Selecting crystals that contain oxygen by effective electron mass

This entry seeks, among 13 crystals that contain oxygen, one with an effective electron mass of 0.64 mₑ, within 0.07 mₑ. The effective electron mass is calculated for one candidate at a time with PBEsol+D3(BJ) in GPAW. Relaxed structures served as input, obtained beforehand with PBEsol.

Below, the minimum direct gap of each candidate is given as found in earlier calculations.

```
candidate   structure  minimum direct gap (eV)
In2Ge2O7        Fd-3m                     1.41
SiO2             Imma                     6.46
GaCuO2       P6_3/mmc                     1.67
SiO2           P3_221                     6.11
AlAgO2       P6_3/mmc                     2.64
CdCO3            R-3c                     3.67
NaNO3            R-3c                     3.31
IClO              R-3                     1.40
Si3SnO8          P2/m                     3.00
KClO3          P2_1/m                     5.40
Mg3Zn4CdO8         Pm                     0.86
CaSO4          I4_1/a                     6.14
AlGa3O6            Cm                     2.71
```

Within crystals that contain oxygen, earlier results link a larger minimum direct gap to a larger effective electron mass in most cases, which guides the choice of candidates.

Starting with Mg3Zn4CdO8 gives 0.20 mₑ.

The value is below the target. A candidate with a larger minimum direct gap, GaCuO2 at 1.67 eV, gives 0.46 mₑ.

Linear estimate: a minimum direct gap near 2.23 eV. The closest remaining candidate is AlAgO2, at 2.64 eV, with a result of 0.50 mₑ.

A straight line through the last two results puts the target at a minimum direct gap of about 6.04 eV. Of the remaining candidates, SiO2 (P3_221) comes nearest (6.11 eV) and gives 0.83 mₑ.

From a linear estimate the target lies near a minimum direct gap of 4.11 eV. Among the candidates left, CdCO3 at 3.67 eV is closest. It returns 0.58 mₑ.

This crystal matches the target of 0.64 mₑ and is the one that was looked for. The search ends after five runs.